In this section, 13 crystals that contain barium were searched for one with a formation energy of -1.464 eV/atom to within 0.100 eV/atom. The runs were made one after another with PBE in VASP 6.6.1. The volume per atom of each candidate was known from earlier calculations and is listed in the following table.

```
candidate	structure	volume per atom (Å³)
Ba5Si3	I4/mcm	37.80
Ba2SrNiP3	Cmce	28.09
BaLiGaF6	P-31c	15.26
Ba2Mg3MnCd4	P4/nmm	28.95
BaCdSb2	I4/mmm	32.72
BaYAg2O5	P4/mmm	14.84
BaSr2PbO	P4/mmm	30.40
BaMgC2O6	R-3m	12.56
Ba2FeAs2	Ibam	30.05
BaTi2PbO6	Pmm2	14.03
BaHfAl2O6	P4/mmm	10.65
BaFeHgAs2	I-4m2	24.37
BaCoGe2	Pnma	23.83
```

Earlier results for crystals that contain barium had shown that those with a larger volume per atom mostly had a higher formation energy, and this guided the choice. The search began with BaFeHgAs2, which gave -0.288 eV/atom. The result exceeded the target, and a candidate with a smaller volume per atom was chosen, BaYAg2O5 at 14.84 Å³. This gave -1.555 eV/atom. This crystal was therefore the one sought, and the search ended after two runs.